Tuning the mean nearest-neighbour distance of AlGa3In2N6 (P31m) through the strain along [1-100] under uniaxial stress

The aim of this part of the work was to locate the strain along [1-100] under uniaxial stress for which the mean nearest-neighbour distance of AlGa3In2N6 (P31m) equals 1.9398 Å within a tolerance of 0.0007 Å. The calculations were carried out with PBEsol in the unnamed code. Since runs are possible only at -3, -1.5, 0, +1.5 and +3 %, the answer is restricted to these values.

An initial calculation at -1.5 % yields 1.9451 Å.

It is known that stretching a crystal usually moves its atoms apart. As the current result was too high, this pointed to -3 % as the next setting, and the run there gave 1.9402 Å. This is close enough to the target of 1.9398 Å to fall within the tolerance, which ended the search.